For AlTlSe2 (I4/mcm), the biaxial strain in the (100) plane is sought that gives a band gap of 0.36 eV to within 0.01 eV. Each setting is evaluated with PBEsol in GPAW 26.7.0. Calculations are available only at 0, +0.75, +1.5 and +2.25 %, so the question can be answered only for these settings.

A first calculation is made at 0 % and gives 0.29 eV.

Because the opening run at the extreme end of the range already produced a value below the target, the search could move in one direction only. At +1.5 % the result was 0.36 eV.

With this value inside the tolerance, no further runs are needed.